Using GPAW with LDA, we vary the biaxial strain in the (0001) plane for Al3SbAs2 (P3m1) until its volume per atom comes to 24.67 Å³, within 0.04 Å³. The available runs cover -1, -0.5, 0, +0.5 and +1 % and no other settings.

Starting from 0 %, the calculation returns 24.28 Å³. The value so far is too low. Since stretching a crystal usually gives it more volume, the next run moves to +1 %. It gives 24.65 Å³. That meets the target of 24.67 Å³ within the tolerance. The search ends after two runs.